### SiGeN2O (P2_1): the biaxial strain in the (100) plane needed for a wanted volume per atom

I search for the biaxial strain in the (100) plane that brings the volume per atom of SiGeN2O (P2_1) to 12.459 Å³ ± 0.040 Å³, calculating with LDA in Quantum ESPRESSO 7.5. I can run calculations only at the following settings: -2, -1, 0, +1 and +2 %.

The first run, at −2 %, gives 12.253 Å³. The value so far is too low. Since stretching a crystal usually gives it more volume, I moved to 0 %, which gives 12.635 Å³. A straight line through the last two runs reaches the target at about −0.9 %. The nearest available setting is −1 %, which gives 12.452 Å³. This meets the target within the tolerance, which ends the search after three runs.